# Reaching a target maximum zone-centre phonon frequency without LO shift in SnO2 (rutile) by varying the biaxial strain in the (100) plane

We want the biaxial strain in the (100) plane at which SnO2 (rutile) has a maximum zone-centre phonon frequency without LO shift of 759.50 cm⁻¹. A deviation of up to 1.00 cm⁻¹ is acceptable. The calculations use HSE06 in the unnamed code. Runs are available only at 0, +1, +2 and +3 %.

We begin at 0 %. The result is 775.72 cm⁻¹. The first run used an extreme setting. Its value is too high. Only settings on one side remain. The next run uses +1 %. It gives 767.53 cm⁻¹. The last two runs define a straight line. That line hits the target at roughly +2.0 %. The run at +2 %, the nearest setting, gives 759.10 cm⁻¹. The target was 759.50 cm⁻¹. This result lies within the tolerance, so we stop after three runs.

Below, each run appears once, in the order in which it was made.

| strain (%) | max. phonon at Γ, no LO shift (cm⁻¹) |
|---|---|
| 0 | 775.72 |
| 1 | 767.53 |
| 2 | 759.10 |